Among 10 crystals of space group Cmm2, one with a Debye temperature of 632.01 K within 10.00 K is sought. SevenNet-0 calculations in SevenNet treat one candidate at a time. Earlier calculations give the mean nearest-neighbour distance of each candidate, listed below.

| candidate | mean nearest-neighbour distance (Å) |
|---|---|
| TaVIr2O8 | 1.983 |
| TaVRu2O8 | 1.972 |
| CuSn2O3 | 2.047 |
| Zr3HfNb2Zn6 | 2.756 |
| ZrTi2TaO8 | 1.995 |
| TiTaW2 | 2.705 |
| Mg3CdTe2S2 | 2.586 |
| Co13Rh3 | 2.465 |
| Ga3InSb2As2 | 2.591 |
| SiGeSn2O8 | 1.890 |

Within crystals of space group Cmm2, earlier data link a larger mean nearest-neighbour distance with a lower Debye temperature in most cases. This guides the choice, and the rule is not applied beyond crystals of space group Cmm2.

Starting with TiTaW2, the calculated Debye temperature is 187.86 K. The next candidate, SiGeSn2O8, has a smaller mean nearest-neighbour distance of 1.890 Å and gives 627.69 K. This matches the target of 632.01 K within the tolerance, so the crystal is the one looked for.